### A screen of crystals that contain selenium for a chosen band gap

The task is to find, among 13 crystals that contain selenium, a crystal with a band gap of 3.038 eV, within 0.080 eV. Each candidate is calculated in turn with HSE06@PBE in GPAW 26.7.0. The geometries used here come from an earlier relaxation with PBEsol. For every candidate, the mean atomic mass is already known and listed here.

```
candidate           mean atomic mass (u)
Zn6Cd2Se3S5 (P3m1)                 63.39
Pb4SeS3 (Pm-3m)                   125.49
Y2HSe2I (Pmm2)                     77.28
ZnCd4Se4S (Cm)                     86.30
Zn4SeS3 (Cm)                       54.58
Pb3Te2Se (P-6m2)                  159.30
BaSeS (Cc)                         82.79
CsAu3Se2 (P-3m1)                  146.96
Sn6SeS5 (P-3m1)                    79.29
ZrHfSe4 (I4_1/a)                   97.60
Zn2HgTe2Se (Imm2)                 110.92
Mg4Te2SeS (Cm)                     57.93
MgZnCd2Se4 (Pm)                    78.80
```

For crystals that contain selenium, earlier results suggest a simple guide: a higher mean atomic mass usually comes with a smaller band gap.

Our first calculation is for Zn6Cd2Se3S5, and it gives a band gap of 1.738 eV. With the result below the target, the next choice is Zn4SeS3, which has a lower mean atomic mass of 54.58 u. Its result is 3.003 eV. That meets the target of 3.038 eV, and this crystal is the one we were after.